We want to find the strain along [100] under uniaxial stress at which NiCu2Sn (Amm2) has a volume per atom of 13.33 Å³, within 0.01 Å³. The runs are done with PBEsol, using VASP. The calculations are limited to a fixed set of settings, namely 0, +0.75, +1.5 and +2.25 %, and no values in between are available.

At 0 %, the starting point, the result is 13.30 Å³.
The value so far is too low. Since stretching a crystal usually gives it more volume, the next setting should lie on the side this indicates, and so we take +0.75 %, which gives 13.33 Å³.
This result is within the tolerance, so the search is finished.